Matching a target effective electron mass within crystals of three elements

Which of 14 crystals of three elements has an effective electron mass of 0.34 mₑ, within 0.02 mₑ? I calculate the effective electron mass one candidate at a time with PBEsol+D3(BJ)-ATM in the unnamed plane-wave code. Earlier calculations give the band gap of each candidate:

```
candidate	structure	band gap (eV)
SiCO4	Cmmm	2.31
YAlO3	Imma	4.36
GaInS2	P-6m2	1.06
Al3AsP2	P3m1	1.18
YAlO3	I4/mcm	3.63
Al2AsP	P3m1	1.48
ZrTiO4	I-4m2	2.26
ZrGeO4	I-4m2	3.15
CaMg2Bi2	P-3m1	0.59
CaMg2Sb2	P-3m1	0.62
GeSiC2	P-6m2	1.21
CuScO2	R-3m	2.18
BaTiO3	Amm2	2.04
YAlO3	cubic perovskite	2.83
```

Guide for the choice: in earlier results for crystals of three elements, crystals with a larger band gap have mostly had a larger effective electron mass.

My first run is for SiCO4. The effective electron mass is 0.46 mₑ.

Above the target, so the next candidate should have a smaller band gap. Al2AsP, at 1.48 eV, gives 0.35 mₑ.

The result is close enough to 0.34 mₑ. I take this crystal as the answer.